I wanted to find out which of 8 crystals of four elements had an effective hole mass of 0.77 mₑ, within 0.04 mₑ. The candidates were calculated one at a time with MS2 in GPAW 26.7.0.

Before the search, the minimum direct gap of each candidate was collected from earlier calculations:

```
candidate   structure  minimum direct gap (eV)
AlGaAg2Se4        I-4                      1.1
MgZnSeS          P3m1                      2.2
ZnCdSeS           R3m                      1.5
SiGe2SnO8         P-1                      2.2
SrAlGeH          P3m1                      1.4
Li2ScBiS4        C2/m                      2.1
AlGaAg2Te4        I-4                      1.0
TiPbSO2        P4/mmm                      0.4
```

Since earlier results for crystals of four elements mostly paired a larger minimum direct gap with a larger effective hole mass, this was used to decide which candidate to try. First, SiGe2SnO8 was calculated, giving an effective hole mass of 1.37 mₑ. Because the result was too high, the search turned to a smaller minimum direct gap. SrAlGeH, with a minimum direct gap of 1.4 eV, gave 1.15 mₑ. This was too high, so a crystal with a smaller minimum direct gap was chosen next: AlGaAg2Te4, whose minimum direct gap was 1.0 eV. It gave 0.23 mₑ. A straight line through the last two results put the target at a minimum direct gap of about 1.2 eV. Of the remaining candidates, AlGaAg2Se4 came closest, with 1.1 eV, and it gave 0.37 mₑ. After four runs, the search ended without a match. Based on the results so far and the rule that guided the search, the wanted crystal should have had a minimum direct gap between 1.1 eV and 1.4 eV, but none of the untried candidates fell in that range. The closest result was that of SrAlGeH, at 1.15 mₑ.